Which pressure brings the lattice parameter c of Pd3Pt5Si8 (Pm) to 11.8646 Å, within 0.0040 Å? Calculations with PET-OMAD-S, carried out in UPET, settle this. The settings open to calculation are 0, 1.5, 3 and 4.5 GPa.

At 0 GPa, the calculation yields 11.9150 Å.

At this stage the value is too high. Because pressure usually shortens the lattice parameters, the search moves to 3 GPa. The result is 11.8656 Å.

The result falls within the tolerance around the target. The search is complete after two runs.